### Reaching a target minimum direct gap in CO2 (rutile) by adjusting the pressure

The target is a minimum direct gap of 8.29 eV for CO2 (rutile), with a tolerance of 0.03 eV. Runs with AK13 in VASP are made at different values of the pressure until it is met. Before these calculations, all structures had been relaxed with HSE06+D3. Runs can be carried out at 0, 2, 4 and 6 GPa, and at no other setting.

The initial run is made at 0 GPa and gives 8.70 eV. The first run used an extreme setting, and its value was too high. Only settings on one side therefore remain. The next run uses 2 GPa. It gives 8.47 eV. Fitting a straight line through the last two runs suggests about 3.6 GPa. At 4 GPa, the nearest available setting, the value is 8.30 eV. This result is within the tolerance. No further run is needed.